**Tuning the electronic permittivity of GaCuO2 (P6_3/mmc) by biaxial strain in the (0001) plane**

The aim is to find the biaxial strain in the (0001) plane that brings the electronic permittivity of GaCuO2 (P6_3/mmc) to 5.422, to within 0.007. Calculations use r2SCAN in the unnamed plane-wave code. Runs can only be done at -1, 0, +1 and +2 %.

We start at 0 % and obtain 5.472. That is too high, and one run does not show which way to go, so a second run follows at -1 %. It gives 5.524. A straight line through the last two runs reaches the target at about +1.0 %. The nearest available setting is +1 %, which gives 5.426. This lies within the tolerance of the target, so the search ends after three runs.